For NbWO4 (Cmmm), the question was which strain along [100] under uniaxial stress would bring the mean nearest-neighbour distance to 1.985 Å, within 0.001 Å. Runs with PET-OMAD-S in UPET were made to settle it. Only -1.5, -0.75, 0, +0.75 and +1.5 % were open to calculation, so the answer had to be chosen from among these values.

A first run was made at +1.5 %. It gave 1.996 Å.

The result so far was too high. Since stretching a crystal usually moves its atoms apart, the next run used 0 %, which gave 1.985 Å.

This fell within the tolerance, so the search was complete after two runs.